**Finding a crystal of the required density among crystals that contain cobalt**

Aim: find among 9 crystals that contain cobalt one whose density is 10.769 g/cm³, within 0.200 g/cm³. Candidates are run one by one with PBE in CP2K. The mean atomic mass is available for all the candidates, as follows.

| candidate | structure | mean atomic mass (u) |
|---|---|---|
| Zr2InCoNi | Cmmm | 82.98 |
| Co3PtGe4 | Pm | 82.80 |
| CoPd3Si8 | R-3m | 50.24 |
| CoSi2 | I4/mmm | 38.37 |
| TaCo6Mo | P4/mmm | 78.81 |
| TaAlCoRu | P4mm | 91.98 |
| ZrCoSi2 | P4/mmm | 51.58 |
| CoPt3Si8 | R-3m | 72.40 |
| Ti3Co2PtSi2Ge | Amm2 | 65.04 |

For crystals that contain cobalt, earlier data show a higher density mostly accompanying a higher mean atomic mass. That trend informs which candidate comes next. The first candidate is CoPt3Si8, and its density comes out as 7.793 g/cm³. Since that is too low, TaAlCoRu is run next for its higher mean atomic mass (91.98 u). It gives 10.866 g/cm³. That matches the target of 10.769 g/cm³. Search closed after two runs.